Among 11 crystals of three elements, we looked for a crystal whose longitudinal speed of sound came to 3.1 km/s, to within 0.1 km/s, running PET-OMat-S in UPET for one candidate at a time. Here is the volume per atom for each candidate, as known from earlier calculations.

```
candidate,structure,volume per atom (Å³)
VGeN2,R-3m,10.305
K4CdAs2,R-3m,39.565
Mg5SeS4,Cm,23.820
SrCaTe2,P4/mmm,35.511
FeCoNi2,R-3m,10.999
Hf2Ni3S2,R-3m,14.740
ThAl4Co,Cmcm,18.109
BaGa2B2,I4/mmm,17.566
RuW3N4,P3m1,11.766
Al9Ni2Pt,P4/mmm,14.347
TiMoSi2,Pmn2_1,14.516
```

Among crystals of three elements, earlier results showed a larger volume per atom mostly going with a lower longitudinal speed of sound, and that guided which candidate we picked.

The search began with VGeN2, at 6.5 km/s.

That was too high, so the next crystal had a larger volume per atom. It was SrCaTe2, with 35.511 Å³, and it gave 3.8 km/s.

Since the result was above the target, we moved to a larger volume per atom and took K4CdAs2 (39.565 Å³), which gave 3.1 km/s.

So this was the crystal we had been looking for.